Which of 13 crystals of space group P-3m1 that contain fluorine comes to a density of 6.6 g/cm³, within 0.2 g/cm³, was determined through successive PBEsol calculations in VASP 6.6.1, one candidate per run.

For all candidates, the mean atomic mass is known beforehand, as shown below.

| candidate | mean atomic mass (u) |
|---|---|
| Dy2CF2 | 75 |
| YF3 | 36 |
| NaLi2F3 | 16 |
| CsRbSnF6 | 50 |
| Sc3C2F | 30 |
| Na2PtF6 | 39 |
| Cs3CdPb2F9 | 73 |
| Ag8OF3 | 78 |
| K2GeF6 | 29 |
| Ag8O3F | 77 |
| Cs3Cd2PbF9 | 67 |
| Rb2GeF6 | 40 |
| Al2InF9 | 28 |

Earlier results for crystals of space group P-3m1 that contain fluorine show that those with a higher mean atomic mass mostly have a higher density, and this trend guided the choice.

1. Starting with Cs3Cd2PbF9, the calculation gives a density of 5.8 g/cm³.
2. As the value is below the target, Dy2CF2 is chosen next for its higher mean atomic mass of 75 u, and it gives 8.6 g/cm³.
3. A straight line through the last two results puts the target at a mean atomic mass of about 69 u. Of the remaining candidates, Cs3CdPb2F9 comes closest with 73 u, and it gives 5.9 g/cm³.

The search ended without a match. Taken together, the results and the rule that guided the search place the sought crystal at a mean atomic mass between 73 u and 75 u, yet none of the remaining candidates falls within that interval. The closest value obtained was that of Cs3CdPb2F9, at 5.9 g/cm³.